**A crystal with a chosen longitudinal speed of sound, picked from crystals of three elements**

Question: which of 15 crystals of three elements has a longitudinal speed of sound of 3.466 km/s, within 0.200 km/s? The longitudinal speed of sound is calculated with optB88-vdW in VASP, one candidate at a time. Earlier calculations give the volume per atom of each candidate:

| candidate | volume per atom (Å³) |
|---|---|
| TaW2Mo (Heusler) | 16.474 |
| Al4PN3 (P-43m) | 12.785 |
| TaNiSi (half-Heusler) | 15.188 |
| BaZrO3 (cubic perovskite) | 15.068 |
| V2CN (P-6m2) | 10.356 |
| HfPtSi (half-Heusler) | 18.940 |
| TaAlRu2 (Heusler) | 14.768 |
| LiMgBi (half-Heusler) | 26.356 |
| LiAlAg2 (Heusler) | 15.821 |
| Mg2AuAs (Heusler) | 18.875 |
| ZrPtSi (half-Heusler) | 19.281 |
| CuPd2Sn (P4/mmm) | 15.805 |
| TiTaW2 (Heusler) | 16.515 |
| NbAlRu2 (Heusler) | 14.775 |
| TiPtSi (half-Heusler) | 17.125 |

For crystals of three elements, earlier results indicate that the longitudinal speed of sound is mostly lower where the volume per atom is larger. The search uses this to decide which candidate to try. BaZrO3 is calculated first. It gives 6.861 km/s. Too high, so the search moves to a larger volume per atom. ZrPtSi has 19.281 Å³ and gives 5.095 km/s. Too high. Next is a crystal with a larger volume per atom, LiMgBi at 26.356 Å³. Result: 3.494 km/s. This crystal meets the target. Done.